For 10 crystals of space group I-4 I look for a formation energy of -0.565 eV/atom, allowing 0.090 eV/atom. The formation energy is calculated in VASP with PBEsol, one candidate after another. The mean nearest-neighbour distance of each candidate is known from earlier calculations and is listed below.

| candidate | mean nearest-neighbour distance (Å) |
|---|---|
| Ca2SiSnP4 | 2.4212 |
| CdAu2SiSe4 | 2.4257 |
| ScHf2TaO8 | 2.0013 |
| MgGaInTe4 | 2.6853 |
| CdCu2SiSe4 | 2.3785 |
| CdAg2SiSe4 | 2.4214 |
| MgZnSn2Sb4 | 2.7054 |
| ZrSiGeSnO8 | 1.7875 |
| HfSnSe4 | 2.5205 |
| Al2CdS4 | 2.2992 |

In earlier results for crystals of space group I-4, crystals with a larger mean nearest-neighbour distance mostly had a higher formation energy. I rely on this when picking the next candidate. For Al2CdS4, the first candidate, the result is -0.971 eV/atom. That is too low, so I turn to a crystal with a larger mean nearest-neighbour distance: Ca2SiSnP4, whose mean nearest-neighbour distance is 2.4212 Å. It gives -0.578 eV/atom. The search is complete after two runs, since this is the crystal sought.